This part asks at which share of Ga replaced by Al the longitudinal speed of sound of Ga3In4As7 (C2) comes to 4.583 km/s, with a tolerance of 0.020 km/s. To answer this, calculations were run with PET-MAD-S 1.6 in UPET 0.3.1. Only a fixed set of settings is available for the runs, namely 0, 33.3, 66.7 and 100 %.

The value at 33.3 %, the first setting tried, is 4.373 km/s. The result lies below the target, but with only one run it is not clear which way to move. A second run at 0 % gives 4.270 km/s. Because the last step was in the wrong direction, 100 %, on the opposite side, is tried next. It gives 4.586 km/s. This is within the tolerance of the target, so the search ends here. If the runs are interpolated, the setting for exactly 4.583 km/s comes out as about 99.1 %.